**Searching crystals that contain aluminium for a given volume per atom**

Which of these 13 crystals that contain aluminium has a volume per atom of 11.32 Å³, within 0.40 Å³? We'll check them one by one, using PBE in VASP. What we know going in is the mean atomic mass of every candidate:

| candidate | mean atomic mass (u) |
|---|---|
| YAlIn2N4 (I-4m2) | 50.2 |
| Al2CoCu (P-6m2) | 44.1 |
| AlInHgO4 (R3m) | 58.1 |
| Li2AlGaO4 (C2/m) | 21.8 |
| Al2AsN (R3m) | 35.7 |
| Al5Mo (R-3c) | 38.5 |
| Sc2AlRuO6 (R3) | 31.4 |
| Al6As5P (P31m) | 47.3 |
| Al2InP2N (P3m1) | 40.8 |
| YSc2AlN4 (Cccm) | 32.7 |
| LaAl3Pt (I4mm) | 83.0 |
| AlBSbP (Pmm2) | 47.6 |
| MgZr4AlC2 (P-6m2) | 55.0 |

Earlier results for crystals that contain aluminium show a pattern. Those with a higher mean atomic mass mostly have a larger volume per atom. We use that to pick the next candidate.

Let's begin with LaAl3Pt. We get 20.59 Å³. The value is too high, so we move to a lower mean atomic mass. We take AlBSbP (47.6 u) and get 19.33 Å³. That's above the target. We go for a lower mean atomic mass: Li2AlGaO4, with 21.8 u. Result: 8.73 Å³. A linear estimate from the last two results says: mean atomic mass near 28.1 u. The nearest candidate left is Sc2AlRuO6, with 31.4 u. Result: 10.74 Å³. That's below the target. We go for a higher mean atomic mass: YSc2AlN4, with 32.7 u. Result: 11.77 Å³. So the search ends without a match. From what we have seen, and from the rule we used, the right crystal would have its mean atomic mass between 31.4 u and 32.7 u. No remaining candidate has that. The closest was YSc2AlN4, with 11.77 Å³.